# Selecting one of the crystals that contain scandium by its band gap

We search 8 crystals that contain scandium for a band gap of 0.85 eV within 0.05 eV. The band gap of each candidate is calculated separately with PBEsol in FLEUR MaX-R8.1. Before these calculations, the structures were relaxed with r2SCAN.

The mean atomic mass of each candidate is already known and is listed below.

<table>
<tr><th>candidate</th><th>structure</th><th>mean atomic mass (u)</th></tr>
<tr><td>ScInN2</td><td>Cmmm</td><td>47</td></tr>
<tr><td>Sc2AlIn2N5</td><td>R3m</td><td>42</td></tr>
<tr><td>ScZn</td><td>CsCl type</td><td>55</td></tr>
<tr><td>ScSbO4</td><td>Cmmm</td><td>38</td></tr>
<tr><td>YScIn2N4</td><td>Cm</td><td>52</td></tr>
<tr><td>Sc2CuAu</td><td>P4/mmm</td><td>88</td></tr>
<tr><td>ScAsO4</td><td>Cmmm</td><td>31</td></tr>
<tr><td>ScPO4</td><td>Cmmm</td><td>23</td></tr>
</table>

For crystals that contain scandium, earlier results link the mean atomic mass to the band gap. Those with a higher mean atomic mass mostly have a smaller band gap. The search makes use of this trend.

Candidate 1 is Sc2CuAu. Its band gap is 0.00 eV. This result is too low, so the next candidate should have a lower mean atomic mass. It is ScZn, with a mean atomic mass of 55 u, and gives 0.00 eV. Since the value is too low, ScPO4 is taken next for its lower mean atomic mass of 23 u. The result is 1.13 eV. A straight line through the last two results puts the target at a mean atomic mass of about 31 u. Of the remaining candidates, ScAsO4 comes nearest, with 31 u. It gives 0.85 eV. This value is within the tolerance. The search ends with this crystal, after four runs.